**Finding the pressure that gives ZrHfO4 (Pc) a chosen band gap**

We searched for the pressure that gave ZrHfO4 (Pc) a band gap of 5.135 eV, within 0.030 eV. The calculations used HSE03 in VASP. A prior relaxation with PBEsol supplied the crystal structures. The available settings were 0, 2.5, 5, 7.5 and 10 GPa. No others could be used.

First we tried 10 GPa. That gave 5.700 eV. The first run had used the setting at one end of the range. Its result was too high. Only settings on one side were left. The next was 7.5 GPa. It gave 5.521 eV. From the last two runs, a straight line gave about 2.1 GPa. We took 2.5 GPa, the closest available. It gave 5.194 eV. The result improved but did not reach the target. At 0 GPa, further along, we got 5.120 eV. The target of 5.135 eV was met at 0 GPa, with 5.120 eV. That took four runs.